Which biaxial strain in the (001) plane gives SrSe (rock salt) a density of 4.72 g/cm³, within 0.02 g/cm³? We address this with r2SCAN calculations in GPAW. Calculations are available only at -3, -1.5, 0, +1.5 and +3 %.

Our first run uses +3 % and returns 4.25 g/cm³. The current result is too low. It is known that stretching a crystal usually lowers its density. This points to 0 %, which yields 4.47 g/cm³. A linear estimate places the target near -3.4 %. The closest available setting is -3 %. The run gives 4.71 g/cm³. The search is complete after three runs, as this result lies within the tolerance.

All runs are listed below in the order in which they were made.

| strain (%) | density (g/cm³) |
|---|---|
| 3 | 4.25 |
| 0 | 4.47 |
| -3 | 4.71 |